### Finding a target density for Al2AsP (Pmn2_1) by varying the biaxial strain in the (001) plane

Here we search for the biaxial strain in the (001) plane that gives Al2AsP (Pmn2_1) a density of 3.10 g/cm³, with a tolerance of 0.01 g/cm³, by running PBEsol calculations in VASP 6.6.1. Runs are available at -0.8, 0, +0.8 and +1.6 % and at no other settings.

We start at 0 % and get 3.07 g/cm³.
It helps to recall that stretching a crystal usually lowers its density. With the value too low, this points us toward −0.8 %, which gives 3.10 g/cm³.
That is within the tolerance, and no further runs are needed.